This experiment determines, with PW91 in GPAW 26.7.0, the biaxial strain in the (001) plane at which YPbPS (P4/mmm) has a mean nearest-neighbour distance within 0.007 Å of 2.856 Å. Only the settings -4.5, -3, -1.5 and 0 % are available for the calculations.

First setting: -3 %. Result: 2.815 Å.

At this stage the result is too low, and stretching a crystal usually moves its atoms apart. Setting -1.5 % is therefore run next. It gives 2.858 Å.

This is within the tolerance, and the search ends.

By interpolation between the runs, the setting for exactly 2.856 Å is about -1.57 %.